Reaching a chosen in-plane stress in Cu3Ag (Cu3Au type) by adjusting biaxial strain in the (001) plane

Calculations with TPSS in VASP are used to determine the biaxial strain in the (001) plane at which the in-plane stress of Cu3Ag (Cu3Au type) comes to 2.198 GPa, within a tolerance of 0.300 GPa. The calculations, however, can only be carried out at -2, -1, +1 and +2 %, and at no other settings.

At -2 %, the initial run gives a value of -3.660 GPa. The result up to this point is too low. It is known that more stretching needs more tensile stress, so the setting has to be shifted accordingly, and with +1 % the calculation gives 1.116 GPa. Drawing a straight line through the two latest results, we expect the target near +1.7 %. We therefore run at +2 %, the closest setting available, and obtain 2.188 GPa. The result is close enough to the target value of 2.198 GPa to fall within the tolerance, and the search is complete after three runs.